Searching films that contain magnesium for a wanted work function

We look among 13 films that contain magnesium for one with a work function of 3.78 eV, within 0.05 eV. Each candidate is calculated separately with PBE in VASP 6.6.1.

Before starting, it helps to collect what earlier calculations tell us about the mean nearest-neighbour distance of each candidate:

```
candidate          crystal structure                    film  mean nearest-neighbour distance (Å)
Li2LuMg(110)                 Heusler                   5.0 Å                                 3.13
LaMgHg2(110)                 Heusler                  10.5 Å                                 3.18
MgFeB4(11-20)                 P6/mmm                   7.5 Å                                 1.91
MgZr2TiBi2(100)                 Immm                   6.3 Å                                 2.93
Mg2SiSnN4(100)                   I-4                  11.8 Å                                 1.88
MgZrN2(10-10)                   R-3m                   5.6 Å                                 2.01
SrMg(110)                  CsCl type                  17.8 Å                                 3.54
MgW(100)                        Cmmm                   6.7 Å                                 2.68
Li2MgAu2Sn(10-10)                  –  8 Å, Mg at the surface                                 2.79
MgAgSb(100)                   P4/nmm                  11.1 Å                                 2.85
Mg5CdO6(100)                    C2/m                   4.6 Å                                 2.04
Mg2ZnPd(110)                 Heusler                  11.4 Å                                 2.74
LiMg2Ag(110)                 Heusler                   7.1 Å                                 2.85
```

Previous results for films that contain magnesium indicate that the work function is mostly smaller when the mean nearest-neighbour distance is larger. That helps us choose among the candidates.

Our first candidate, Mg2SiSnN4(100), gives 5.33 eV. That is too high, so the next candidate has a larger mean nearest-neighbour distance: LaMgHg2(110), with 3.18 Å. It gives 3.53 eV. Fitting a straight line to the last two results points to a mean nearest-neighbour distance of about 3.00 Å. The nearest candidate left is MgZr2TiBi2(100) with 2.93 Å, and we find 3.76 eV. We have found the crystal we were looking for, after three runs.